Here I determine, with PBE calculations in VASP 6.6.1, the biaxial strain in the (10-10) plane at which CeAg2As2 (P-3m1) has a mean nearest-neighbour distance of 2.7384 Å within 0.0008 Å. Only the settings -1.5, -1, -0.5 and 0 % can be calculated here.

At -1 %, the first result is 2.7334 Å. Because stretching a crystal usually moves its atoms apart and the current value is too low, the next setting to try is 0 %. It gives 2.7446 Å.

A linear estimate from the last two runs puts the target near -0.55 %, so I run at -0.5 %, the closest available setting. It gives 2.7389 Å. With this, the search is done. The result is within the tolerance, and it took three runs.

All runs mentioned so far are summarized below, in the order they were done.

```
strain (%)  mean nearest-neighbour distance (Å)
-1                                       2.7334
0                                        2.7446
-0.5                                     2.7389
```